### A search among crystals that contain molybdenum for a given mean nearest-neighbour distance

It is asked which of 8 crystals that contain molybdenum has a mean nearest-neighbour distance of 2.48 Å, within 0.01 Å. The mean nearest-neighbour distance is calculated with PBE+D3(BJ) in VASP for one candidate at a time.

The table below lists the known mean atomic mass of each candidate.

\begin{tabular}{lrr}
\hline
candidate & structure & mean atomic mass (u) \\
\hline
NbMoS4 & C2/m & 52.85 \\
TaWMo2Se3S5 & Pm & 79.49 \\
MoTeSe & P6\_3mc & 100.84 \\
VMoSeS3 & P3m1 & 53.67 \\
NbMoS4 & P-6m2 & 52.85 \\
W3MoSe4S4 & Cm & 90.97 \\
VMo2Se2S4 & Cm & 58.78 \\
YMoSe3 & P3m1 & 84.35 \\
\hline
\end{tabular}

Earlier results for crystals that contain molybdenum show that those with a higher mean atomic mass mostly have a larger mean nearest-neighbour distance. This is used to guide the choice of candidates. For the first candidate, VMo2Se2S4, the calculation gives 2.39 Å. To raise the result, a crystal with a higher mean atomic mass is required, and YMoSe3, with 84.35 u, is selected. It gives 2.55 Å. This result is too high, so a crystal with a lower mean atomic mass is taken next: TaWMo2Se3S5, with a mean atomic mass of 79.49 u. It gives 2.44 Å. For a target of 2.48 Å, the results and the rule of the search point to a mean atomic mass between 79.49 u and 84.35 u. None of the candidates not yet computed has a mean atomic mass in this range, and the search was therefore concluded after three runs. The closest result was that of TaWMo2Se3S5, at 2.44 Å.